A crystal with the target volume per atom among crystals that contain tellurium

I want to find which of 8 crystals that contain tellurium has a volume per atom of 28.13 Å³, within 0.40 Å³. I calculate the volume per atom one candidate at a time with PBEsol in VASP 6.6.1. The candidates and their mean atomic masses, which are already known:

| candidate | structure | mean atomic mass (u) |
|---|---|---|
| Zn2Cd2TeS3 | R3m | 72.42 |
| BiTe | P6_3/mmc | 168.29 |
| Cd2HgTe2S | P3m1 | 118.78 |
| AuBiTe4 | P2/m | 152.72 |
| ZrGeTe | P4/nmm | 97.15 |
| MgZn3Te4 | Pm | 91.36 |
| CdAg2PbTeS3 | Cm | 94.89 |
| Zn2CdHg7Te10 | P1 | 146.17 |

The choice is guided by earlier results for crystals that contain tellurium, where a higher mean atomic mass has mostly come with a larger volume per atom.

The first candidate is BiTe, and its volume per atom comes out as 40.12 Å³.

The result is too high. Next is ZrGeTe, whose mean atomic mass is lower at 97.15 u, and it gives 21.07 Å³.

Drawing a straight line through the two most recent results, the target corresponds to a mean atomic mass of roughly 123.51 u. Of the candidates left, Cd2HgTe2S (118.78 u) is nearest, and its result is 31.10 Å³.

The search did not reach 28.13 Å³. Based on what I have computed and on the rule behind the search, the mean atomic mass should be somewhere between 97.15 u and 118.78 u. None of the untested candidates lies in that range. My closest result is 31.10 Å³, which I obtained for Cd2HgTe2S.